# Finding the strain along [0001] under uniaxial stress that gives InP (wurtzite) a wanted density

The question here concerns InP (wurtzite): what strain along [0001] under uniaxial stress brings its density to 4.726 g/cm³, give or take 0.005 g/cm³? Calculations with PBEsol, carried out in GPAW, provide the answer. Runs can be made at 0, +1.2, +2.4 and +3.6 %, but not at values in between or beyond these.

At 0 %, the initial run gives a value of 4.792 g/cm³. The result up to this point is too high. It is known that stretching a crystal usually lowers its density, so the setting has to be shifted accordingly, and with +1.2 % the calculation gives 4.760 g/cm³. A straight line through the last two runs reaches the target at about +2.5 %. The nearest available setting is +2.4 %, and there the result is 4.728 g/cm³. The result is close enough to the target value of 4.726 g/cm³ to fall within the tolerance, and the search is complete after three runs.

For reference, every run discussed so far is collected in the following table, in the order in which it was carried out.

```
strain (%)  density (g/cm³)
0                     4.792
1.2                   4.760
2.4                   4.728
```